Selecting one of the elemental crystals by its basal-plane phonon-limited resistivity at 300 K

Among 13 elemental crystals, I searched for one whose basal-plane phonon-limited resistivity at 300 K equals 15.53 μΩ cm to within 2.00 μΩ cm, using r2SCAN calculations in the unnamed code, one candidate at a time. Earlier calculations provide the Drude plasma energy for each candidate, as listed in the following table.

```json
[
  {"candidate": "Pt (I4/mmm)", "Drude plasma energy (eV)": 10.20},
  {"candidate": "Au (R-3m)", "Drude plasma energy (eV)": 9.00},
  {"candidate": "Au (P6_3/mmc)", "Drude plasma energy (eV)": 9.00},
  {"candidate": "Pd (R-3m)", "Drude plasma energy (eV)": 6.11},
  {"candidate": "Cd (P6_3/mmc)", "Drude plasma energy (eV)": 8.09},
  {"candidate": "Zr (hcp)", "Drude plasma energy (eV)": 4.04},
  {"candidate": "Ir (hcp)", "Drude plasma energy (eV)": 9.44},
  {"candidate": "Hf (hcp)", "Drude plasma energy (eV)": 4.29},
  {"candidate": "Cu (R-3m)", "Drude plasma energy (eV)": 8.90},
  {"candidate": "Rh (hcp)", "Drude plasma energy (eV)": 8.45},
  {"candidate": "Rh (P6_3/mmc)", "Drude plasma energy (eV)": 8.26},
  {"candidate": "Si (I4_1/amd)", "Drude plasma energy (eV)": 10.62},
  {"candidate": "Sc (hcp)", "Drude plasma energy (eV)": 3.79}
]
```

In earlier results for elemental crystals, the ones whose Drude plasma energy is higher mostly have a basal-plane phonon-limited resistivity at 300 K that is lower. This trend, which I apply only within elemental crystals, guided the choice.

The first candidate is Si, whose basal-plane phonon-limited resistivity at 300 K comes out as 6.90 μΩ cm. To raise the result, I turned to Ir, which has a lower Drude plasma energy of 9.44 eV. Its result is 10.74 μΩ cm. Linearly, the last two results suggest a Drude plasma energy of roughly 7.97 eV. The nearest remaining candidate, Cd (8.09 eV), gives 10.67 μΩ cm. Against the rule of thumb, Cd moved the result away from the target. The Drude plasma energy evidently does not determine the outcome alone, and the search continued. Since the result falls short of the target, the next candidate has a lower Drude plasma energy. I took Hf (4.29 eV) and obtained 27.74 μΩ cm. Because this is too high, I picked Pd next, with a higher Drude plasma energy (6.11 eV). The calculation yields 14.77 μΩ cm. That is within the tolerance of the target, and I stopped the search at this crystal.